### A chosen shear modulus sought among crystals of space group R3 that contain sulfur

It was to be found which of 13 crystals of space group R3 that contain sulfur reaches a shear modulus of 22.1 GPa, within 0.7 GPa. For this, the candidates were calculated one at a time with MACE-MPA-0, using MACE.

For each candidate the formation energy was known beforehand from earlier calculations, as shown in the following table.

```json
[
  {"candidate": "ScAl2InS6", "formation energy (eV/atom)": -1.07},
  {"candidate": "Sc2GaInS6", "formation energy (eV/atom)": -1.16},
  {"candidate": "Li2TaOsS6", "formation energy (eV/atom)": -0.60},
  {"candidate": "MgZn5S6", "formation energy (eV/atom)": -0.91},
  {"candidate": "Pd4Se5S3", "formation energy (eV/atom)": -0.23},
  {"candidate": "ZnCd5Se4S2", "formation energy (eV/atom)": -0.65},
  {"candidate": "SnSbPS6", "formation energy (eV/atom)": -0.08},
  {"candidate": "InSnPS6", "formation energy (eV/atom)": -0.16},
  {"candidate": "Sc2AlGaS6", "formation energy (eV/atom)": -1.28},
  {"candidate": "MgHgSi2S6", "formation energy (eV/atom)": -0.52},
  {"candidate": "MnSnS3", "formation energy (eV/atom)": -0.44},
  {"candidate": "ScAlGaInS6", "formation energy (eV/atom)": -0.94},
  {"candidate": "Zr4TeS3O4", "formation energy (eV/atom)": -2.39}
]
```

For crystals of space group R3 that contain sulfur, a higher formation energy has been found in earlier results to go mostly with a lower shear modulus. The choice was guided by this. First, ScAl2InS6 was calculated, with a result of 34.1 GPa. The result exceeded the target, and SnSbPS6, whose formation energy was -0.08 eV/atom, was chosen for its higher formation energy. It gave 17.6 GPa. The last two results, joined by a straight line, reach the target at a formation energy of about -0.35 eV/atom. The candidate nearest to this, MnSnS3 (-0.44 eV/atom), gave 21.7 GPa. The target of 22.1 GPa is met within the tolerance, so this crystal is the one that was sought.